The pressure at which CoSn (P6/mmm) attains a given density

The pressure is sought at which CoSn (P6/mmm) has a density of 9.391 g/cm³, within 0.050 g/cm³, using calculations with PBEsol in the unnamed plane-wave code. Calculations are available only at 0, 5, 10 and 20 GPa.

The initial run at 0 GPa yields 8.997 g/cm³. The value so far is too low. Since pressure raises the density, the next setting is 5 GPa, which gives 9.287 g/cm³. Since the last step fell short in the right direction, the next run goes on to 20 GPa and gives 10.006 g/cm³. Since the target falls between the results at 5 GPa and 20 GPa, the next run is at 10 GPa, which gives 9.547 g/cm³. The target of 9.391 g/cm³ lies between the results for the neighbouring settings 5 GPa and 10 GPa, yet neither comes within the tolerance. The closer is 5 GPa, with 9.287 g/cm³, and a straight line between the two results reaches the target at about 7.0 GPa.